At which pressure does the change in volume per atom of Ba2ZrTiO6 (P4/mmm) reach -0.88 %, within 0.10 %? This is answered here by calculations with PBEsol in Quantum ESPRESSO. For reference, the available settings are 1.5, 3, 4.5 and 6 GPa, and no others.

Starting at 3 GPa, the calculation gives -1.70 %. That lies too low. To see how the value responds, a second run follows at 1.5 GPa, giving -0.87 %. This falls within the tolerance, so the search is complete.